# On the share of Se replaced by S at which AlGaIn2Se6 (R3) attains a set density

Sought: the share of Se replaced by S at which the density of AlGaIn2Se6 (R3) reaches 4.199 g/cm³, within 0.060 g/cm³. This is answered by calculations with PBE in the unnamed plane-wave code. Calculations are possible at 0, 33.3, 50, 83.3 and 100 % and at no other setting.

At 50 %, the first result is 4.906 g/cm³.

The value is too high, and the direction to go is not yet clear. A second run at 100 % gives 4.215 g/cm³. The target of 4.199 g/cm³ is met within the tolerance. The search is complete after two runs.